**Finding the share of Rh replaced by Co that gives Rh (fcc) a chosen density**

The aim is to find the share of Rh replaced by Co that brings the density of Rh (fcc) to 8.99 g/cm³, to within 0.20 g/cm³. Calculations use PBE in GPAW. The available settings are 0, 25, 75 and 100 %, and runs are limited to these.

First, at 25 %: 11.24 g/cm³.

This lies above the target. A second run at 100 % sets the direction and gives 8.93 g/cm³.

Since this falls within the tolerance, no further run is needed.

An interpolation between runs gives about 98.1 % for exactly 8.99 g/cm³.